### Searching crystals of three elements for a wanted volume per atom

Let's search 10 crystals of three elements for one whose volume per atom comes to 19.726 Å³, within 0.700 Å³, calculating one candidate at a time with r2SCAN+D3(BJ) in the unnamed plane-wave code. What we have to start with is the mean atomic mass of each one:

| candidate | mean atomic mass (u) |
|---|---|
| Ga4Te3Se (P3m1) | 92.58 |
| SeCO (R3m) | 35.66 |
| H7C11N (P2_1/c) | 8.06 |
| Ti3NbSi4 (Pmmm) | 43.61 |
| Cu2GeCl6 (R-3) | 45.82 |
| AlAgO2 (P3m1) | 41.71 |
| AlB3N4 (Imm2) | 14.43 |
| KNaSe (half-Heusler) | 47.02 |
| NaLiSe (half-Heusler) | 36.30 |
| MoSnS4 (P-6m2) | 57.15 |

Here is what guides the choice: among crystals of three elements, a higher mean atomic mass mostly goes with a larger volume per atom, going by earlier results.

The search opens with AlAgO2, with a volume per atom of 10.558 Å³. The result lies below the target. The next candidate therefore has a higher mean atomic mass, namely MoSnS4 at 57.15 u, and gives 20.067 Å³. So the search is over, since this crystal is the one being looked for.